### Target band gap in crystals of space group I-4

Among 13 crystals of space group I-4, one with a band gap of 1.03 eV, within 0.10 eV, is sought. The band gap is obtained with PBEsol in GPAW, one candidate per run. Earlier calculations give the mean nearest-neighbour distance for every candidate, as shown in the following table.

| candidate | mean nearest-neighbour distance (Å) |
|---|---|
| Cd2SiGeAs4 | 2.44 |
| Al5AsP4 | 2.38 |
| Al5As4P | 2.42 |
| ZnAl2S4 | 2.28 |
| In2HgS4 | 2.48 |
| HfTiGe2O8 | 1.84 |
| GeSnO4 | 1.80 |
| BaZrHfPbO6 | 2.21 |
| AlInHgTe4 | 2.69 |
| AlGa4As5 | 2.46 |
| ZnAlCdAgS4 | 2.34 |
| Cd2SiGeP4 | 2.34 |
| CdCuAgGeSe4 | 2.44 |

The candidates are crystals of space group I-4. For such crystals of space group I-4, earlier results link a larger mean nearest-neighbour distance with a smaller band gap in most cases. The choice relies on this link.

The first calculation, for BaZrHfPbO6, yields a band gap of 3.28 eV. Since the value is above the target, a crystal with a larger mean nearest-neighbour distance is chosen next. This is AlInHgTe4 (2.69 Å), which gives 0.99 eV. The value falls inside the tolerance. This is the crystal the search was for.